## A screen of elemental crystals for a chosen elastic constant C11

This search asks which of 11 elemental crystals reaches an elastic constant C11 of 252.94 GPa, within 10.00 GPa. The elastic constant C11 is computed for a single candidate at each step, with SevenNet-0 in SevenNet.

Earlier work has given us the volume per atom for all candidates, shown in the following table.

| candidate | volume per atom (Å³) |
|---|---|
| C (diamond) | 5.69 |
| Mg (bcc) | 22.79 |
| Al (P6_3/mmc) | 16.46 |
| K (bcc) | 75.75 |
| Cu (fcc) | 11.79 |
| Mo (bcc) | 15.89 |
| Na (bcc) | 37.17 |
| Co (hcp) | 10.78 |
| Fe (bcc) | 11.52 |
| Fe (hcp) | 10.25 |
| Au (bcc) | 18.27 |

For elemental crystals, earlier results suggest a simple guide: a larger volume per atom usually comes with a lower elastic constant C11.

We start with Fe (bcc), whose elastic constant C11 comes out as 120.87 GPa.

Since the result is below the target, we pick a crystal with a smaller volume per atom, namely C (5.69 Å³). It gives 642.43 GPa.

The last two results, joined by a straight line, call for a volume per atom of about 10.04 Å³. We take Fe (hcp), the nearest remaining match at 10.25 Å³, and get 250.99 GPa.

This is close enough, so the search ends with this crystal after three runs.